**Pressure of MgTe (zinc blende) as a function of uniaxial strain along z**

We look for the uniaxial strain along z at which MgTe (zinc blende) has a pressure of -0.68 GPa. A deviation of up to 0.06 GPa is accepted. Each run is a PBE calculation with the unnamed code. Runs can be done at -3, -2.5, -2, -1.5, -1, -0.5, +0.5, +1, +1.5, +2, +2.5 and +3 % and nowhere else. Any answer has to come from one of these settings.

Starting point: +2.5 %. This gives -0.81 GPa.

So far the result is too low. From physics, stretching a crystal lowers the pressure in it. The next setting is chosen on the side this points to. -1 % gives 0.34 GPa.

The last two runs suggest, by a straight line, a setting of about +2.10 %. The closest we can use is +2 %. It gives -0.66 GPa.

That is close enough to -0.68 GPa. We stop after three runs.